**Screening lead-doped crystals for a target substitution energy**

The question is which of 10 lead-doped crystals has a substitution energy of 2.7 eV, within 0.2 eV. The substitution energy is calculated for one candidate at a time, with r2SCAN in VASP. The following table lists the distance to the site's neighbours of the candidates. Each value is taken from earlier calculations.

| candidate | crystal structure | defect | mean distance to neighbours (Å) |
|---|---|---|---|
| BiSbS3 | – | Pb-doped, sheet, cell of 20 atoms | 2.95 |
| Rh | fcc | Pb-doped, cell of 27 atoms | 2.76 |
| TiH2 | fluorite | Pb-doped, cell of 24 atoms | 2.45 |
| ScN | zinc blende | Pb-doped, cell of 32 atoms | 2.36 |
| CaSe | rock salt | Pb-doped, cell of 32 atoms | 3.04 |
| Mo3Sn | Pm-3n | Pb-doped, cell of 32 atoms | 2.88 |
| CdPt3 | Cu3Au type | Pb-doped, cell of 32 atoms | 2.87 |
| In | bcc | Pb-doped, cell of 32 atoms | 3.35 |
| LuInAu2 | Heusler | Pb-doped, cell of 32 atoms | 3.08 |
| NbAlWC | P6_3mc | Pb-doped, cell of 32 atoms | 2.98 |

Earlier results for lead-doped crystals help here. In them, distance to the site's neighbours and substitution energy mostly move in opposite directions. The choice of candidate follows from this.

First, Pb-doped ScN is calculated. Its substitution energy is 5.7 eV. This is above the target. A larger distance to the site's neighbours should help. Pb-doped CdPt3 has a distance to the site's neighbours of 2.87 Å, and its result is 0.5 eV. Drawing a straight line through the two latest results gives a distance to the site's neighbours of about 2.65 Å. The nearest candidate left is Pb-doped Rh, with a distance to the site's neighbours of 2.76 Å. Its result is 1.0 eV. A straight line through the last two results puts the target at a distance to the site's neighbours of about 2.39 Å. Among the remaining candidates, Pb-doped TiH2 comes nearest, at 2.45 Å. It gives 4.9 eV. The search ends here without a match. The results so far, together with the rule that guided the search, place the wanted distance to the site's neighbours between 2.45 Å and 2.76 Å. None of the untried candidates has a distance to the site's neighbours in that range. The closest result was that of Pb-doped Rh, at 1.0 eV.